Our question: which of 9 crystals that contain carbon has a band gap of 0.45 eV, within 0.07 eV? We calculate the band gap for one candidate at a time, with RPBE in ABINIT. Keep in mind where the structures come from. They were relaxed earlier with PBE. The table below lists the mean atomic mass of each candidate. These values are already known.

```
candidate	mean atomic mass (u)
HfSi7C8 (P3m1)	29.45
Si3C2 (Imm2)	21.66
VGaC2 (P6_3mc)	36.17
Nb2AlC (P6_3/mmc)	56.20
NbSi5Ge3C3 (P3m1)	40.60
TaGaC2 (P6_3mc)	68.67
ZrSi7C8 (P3m1)	23.99
GeC2O6 (C2)	21.41
SiC (P3m1)	20.05
```

For crystals that contain carbon, past results show a trend. When the mean atomic mass is higher, the band gap is mostly smaller. We let this guide the search.

1. Candidate one is NbSi5Ge3C3, with a result of 0.00 eV.
2. With the result below the target, the search moved to VGaC2, whose mean atomic mass is lower at 36.17 u, and obtained 0.47 eV.

This crystal meets the target, 0.45 eV, and we stop after two runs.